Our target is a lattice parameter c of 9.358 Å for AlB3N4 (Pmm2), with a tolerance of 0.002 Å. The quantity to vary is the pressure. Calculations are done with rev-vdW-DF2 in VASP 6.6.1. Only the settings 0, 1.5, 3, 4.5 and 6 GPa are available for the calculations.

A first calculation at 1.5 GPa yields 9.375 Å. Physics helps here: pressure usually shortens the lattice parameters. The current value is too high. So we move to 3 GPa. Its result is 9.367 Å.

The linear estimate is 4.7 GPa. Of the available settings, 4.5 GPa is nearest. It yields 9.358 Å. This lies within the tolerance, so we are done.

All runs from this exercise are collected in the following table. The order is the order of calculation.

| pressure (GPa) | c (Å) |
|---|---|
| 1.5 | 9.375 |
| 3 | 9.367 |
| 4.5 | 9.358 |